Finding the biaxial strain in the (010) plane that gives Ti3NbSi2C2 (Pmm2) the wanted mean nearest-neighbour distance

Using UPET with PET-OMAD-S, I searched for the biaxial strain in the (010) plane at which the mean nearest-neighbour distance of Ti3NbSi2C2 (Pmm2) comes to 2.253 Å, within 0.001 Å. The runs are limited to the following settings: -0.5, 0, +0.5 and +1 %.

The first calculation, at 0 %, gives 2.246 Å.

Stretching a crystal usually moves its atoms apart. Given that the value is too low, +1 % is the sensible next setting, and it gives 2.253 Å. That meets the target of 2.253 Å within the tolerance. The search is finished.